Maximum zone-centre phonon frequency without LO shift of SiGe3 (P-4m2) as a function of biaxial strain in the (001) plane

Calculations with SevenNet-l3i5 in SevenNet 0.13.0 are carried out at several settings of biaxial strain in the (001) plane in order to determine where the maximum zone-centre phonon frequency without LO shift of SiGe3 (P-4m2) reaches 323.7 cm⁻¹, within 0.8 cm⁻¹. Runs can be carried out at 0, +1.2, +2.4 and +3.6 % only.

Starting at 0 %, the value obtained is 339.2 cm⁻¹. At the extreme setting used first, the computed value is too high. The remaining settings lie on a single side, and +2.4 % is taken next. It gives 326.8 cm⁻¹. The direction of the last step was correct, though the target was not yet reached. A run at +3.6 %, further along, yields 323.2 cm⁻¹. As this lies within the tolerance, the search terminates here. Interpolation between the calculated points places the exact value of 323.7 cm⁻¹ at approximately +3.43 %.

All runs discussed in this section are collected in the following table, ordered as they were made.

```
strain (%)  max. phonon at Γ, no LO shift (cm⁻¹)
0                                          339.2
2.4                                        326.8
3.6                                        323.2
```